# Finding the biaxial strain in the (010) plane at which YGa4InN6 (Cm) reaches a target volume per atom

The task is to find the biaxial strain in the (010) plane at which YGa4InN6 (Cm) has a volume per atom of 14.0 Å³, to within 0.1 Å³. Calculations with PBE, performed in VASP, provide the answer. Calculations can be carried out only at the following settings: 0, +1.2, +2.4 and +3.6 %.

At 0 %, the calculation yields 13.3 Å³. Because the current value is too low and stretching a crystal usually gives it more volume, the setting is moved accordingly. The run at +2.4 % gives 13.7 Å³.

From the last two runs, a linear estimate gives about +4.2 %. The next run is made at +3.6 %, the setting closest to it, with the result 13.9 Å³. Since this is within the tolerance, the search is complete.